We have 11 crystals that contain aluminium and want the one with a band gap of 1.9 eV, allowing 0.2 eV. The band gap is calculated with PBE in VASP for one candidate at a time. The crystal structures had been relaxed with PBEsol before these calculations. For every candidate, the mean atomic mass is known in advance. Here are the values:

```
candidate   structure  mean atomic mass (u)
ZrAl2PbO6       I-42m                  44.8
YAlO3            R-3c                  32.8
AlGaIn3N5          Cm                  51.1
AlGaIn2Se6         Cm                  80.0
AlIn2SbN2          Pm                  67.7
AlInO3           C2/m                  38.0
NaAlSi         P4/nmm                  26.0
ScAlN2           Imma                  25.0
NbAlWC          P-3m1                  78.9
Al2AsPO8          I-4                  24.0
TaCrAlC        P6_3mc                  68.0
```

We pick candidates with one trend in mind. In earlier results for crystals that contain aluminium, a higher mean atomic mass mostly came with a smaller band gap. First we calculate AlIn2SbN2 and obtain 0.0 eV. That is too low, so the next candidate should have a lower mean atomic mass: ZrAl2PbO6, with 44.8 u. It gives 2.0 eV. That meets the target of 1.9 eV within the tolerance, so this is the crystal we wanted.